# MnAl (P4/mmm): finding the biaxial strain in the (001) plane that gives a chosen density

The task is to find the biaxial strain in the (001) plane that gives MnAl (P4/mmm) a density of 5.47 g/cm³, to within 0.01 g/cm³. The density is calculated with PBEsol in VASP. Calculations can be run only at the settings -1.2, 0, +1.2 and +2.4 %.

A first calculation at -1.2 % gives 5.52 g/cm³. The current value is too high. Since stretching a crystal usually lowers its density, the setting should move accordingly. The next run uses 0 %. Its value is 5.47 g/cm³. The result falls within the tolerance around the target. The search is complete after two runs.